## Which of the crystals of space group Fm-3m has the wanted maximum zone-centre phonon frequency without LO shift

Which of these 8 crystals of space group Fm-3m has a maximum zone-centre phonon frequency without LO shift of 715 cm⁻¹, within 20 cm⁻¹? We find out by calculating one candidate after another with PBEsol in VASP.

Here is the volume per atom of each candidate, known from earlier calculations:

```
candidate   volume per atom (Å³)
GaRu3                     13.664
Ba2NaIO6                  14.328
Cs2PdBr6                  32.824
Cs2AlAgF6                 16.158
Na3Hg                     27.282
Sr2HfSnO6                 13.561
Sr2AlSbO6                 11.750
Cs2LiGaCl6                25.184
```

Earlier results on crystals of space group Fm-3m link the two properties. Where the volume per atom is larger, the maximum zone-centre phonon frequency without LO shift is mostly lower, and this guides which candidate to try.

We start with Sr2AlSbO6, which gives 814 cm⁻¹. Too high, so we go to a larger volume per atom: Ba2NaIO6 (14.328 Å³), which gives 713 cm⁻¹. That matches the target of 715 cm⁻¹, so this crystal is the one, found after two runs.